We look for the biaxial strain in the (001) plane that brings the volume per atom of AlGa2InO6 (Cm) to 11.862 Å³ (tolerance 0.030 Å³), calculating with PBE in SIESTA. Runs are restricted to -1.6, -0.8, 0, +0.8 and +1.6 %, and no other settings can be requested.

The first run, at +1.6 %, gives 11.989 Å³. The value so far is too high. Since stretching a crystal usually gives it more volume, the next setting is +0.8 %, which gives 11.850 Å³. The result lies within the tolerance, and the search ends after two runs.